# TiSiC2 (P6_3mc) and pressure: a step-by-step search for a wanted volume per atom

Our question is at what pressure the volume per atom of TiSiC2 (P6_3mc) reaches 11.22 Å³, allowing a tolerance of 0.03 Å³. To answer it, we run calculations with PBEsol in SIESTA. Only 0, 4, 8 and 12 GPa are available as settings for the runs, and any answer must be chosen from among them.

At 0 GPa, the starting point of the search, the result is 11.67 Å³. With a value that is too high, we can use what physics tells us to pick the next setting. In this case pressure lowers the volume per atom, which points toward 8 GPa, and that setting gives 11.21 Å³. The result lies within the tolerance, which means the search is finished. Reaching 11.22 Å³ took two runs. Between the runs, the value would pass through exactly 11.22 Å³ at about 7.83 GPa, according to interpolation.